The aim here is to find the biaxial strain in the plane normal to [001] at which BP (zinc blende) has a minimum direct gap of 3.58 eV, within 0.01 eV. The calculations use r2SCAN in the unnamed code. We only have calculations at -3, -2.5, -2, -1.5, -1, -0.5 and 0 %, so those are the settings to choose from.

We start at -1.5 %, which gives 3.52 eV. Too low so far. To see which way the value moves, we add a run at -2 %, which gives 3.50 eV.

From the last two runs, a linear estimate gives roughly 0.00 %. The next run is at 0 %, the nearest available, and gives 3.60 eV. The last two points, joined by a straight line, hit the target at about -0.40 %. At -0.5 %, the nearest setting on offer, the result is 3.58 eV. This lands within the tolerance around the target of 3.58 eV, so no further runs are needed.